Pressure required for a target density in Ru (hcp)

The question is which pressure brings the density of Ru (hcp) to 12.95 g/cm³, with a tolerance of 0.03 g/cm³. It is answered with PBEsol calculations in Quantum ESPRESSO 7.5. Results can be obtained for 0, 4, 8, 12 and 16 GPa, and for no setting in between or beyond.

A first run at 0 GPa yields 12.62 g/cm³. The next run uses 8 GPa and gives 12.90 g/cm³. It was chosen because the value so far is too low and pressure raises the density. The change was in the right direction but too small. A run further on, at 16 GPa, gives 13.15 g/cm³. The target lies between the results at 8 GPa and 16 GPa, so the next run is at 12 GPa. It gives 13.03 g/cm³. The target of 12.95 g/cm³ lies between the results for the neighbouring settings 8 GPa and 12 GPa. Neither result is within the tolerance, so the search ends without a match. The closest is 8 GPa at 12.90 g/cm³, and linear interpolation places the target near 9.5 GPa.